Which share of O replaced by N gives SiO2 (Ima2) a gap between filled and empty levels of 0.893 eV, to a tolerance of 0.008 eV? Runs with PBE in VASP 6.6.1 settle the question. Before these calculations, the structures were relaxed with PBEsol. Only the settings 0, 4.17, 6.25 and 12.5 % may be used for the runs.

The first calculation, at 0 %, yields 5.675 eV.

At the extreme setting used first, the value was too high. This leaves only the settings on one side to be tried. The run at 4.17 % gives 0.894 eV. That result lies within the tolerance, and the search is complete.